Finding the biaxial strain in the (11-20) plane that gives Ge (P6_3/mmc) the wanted volume per atom

This search concerns Ge (P6_3/mmc). We want the biaxial strain in the (11-20) plane at which its volume per atom is 24.9 Å³, within 0.1 Å³. All runs use MS-PBEl in VASP. The available settings are 0, +1.5, +3 and +4.5 %. No other values can be used.

At 0 %, the first run gives 23.2 Å³. The current value is too low. Because stretching a crystal usually gives it more volume, the next setting is +3 %. This run gives 24.4 Å³. From the last two runs, a straight line points to about +4.3 %. We use +4.5 %, the nearest available setting. The result is 24.9 Å³. This is within the tolerance, so the search ends.